The aim was to find the pressure at which the c-axis lattice thermal conductivity at 300 K of WTeS (R3m) reached 2.57 W/(m K), within 0.07 W/(m K). Calculations with PET-MAD-S 1.6+D3(BJ) in UPET 0.3.1 were used to answer this. Only the settings 0, 0.5, 1 and 2 GPa were available for the runs.

The first run, at 2 GPa, gave 3.27 W/(m K). A value that was too high came from the first run, which had used the setting at the end of the range. The search therefore continued with 1 GPa on the only side left, and this run gave 2.57 W/(m K). With the result within the tolerance around the target of 2.57 W/(m K), the search was complete after two runs.